A minimum direct gap of 1.812 eV, within 0.100 eV, is the target. The 8 candidates are crystals of space group R3c that contain oxygen, and each is calculated individually with LAK in VASP. Each crystal structure had first been relaxed using PBEsol. Each candidate's mean atomic mass is already available. The values are given below.

| candidate | mean atomic mass (u) |
|---|---|
| HfZnO3 | 58.4 |
| CdSnO3 | 55.8 |
| AlInO3 | 38.0 |
| ZrZnO3 | 40.9 |
| AlGaO3 | 28.9 |
| ScInO3 | 41.6 |
| ZnSnO3 | 46.4 |
| GaInO3 | 46.5 |

Earlier results for crystals of space group R3c that contain oxygen show that those with a higher mean atomic mass mostly have a smaller minimum direct gap. This guides the choice of candidates. The first candidate, ScInO3, gives 3.740 eV. Since the result lies above the target, a crystal with a higher mean atomic mass is taken next: CdSnO3, at 55.8 u, which gives 1.745 eV. This crystal is therefore the one that was sought.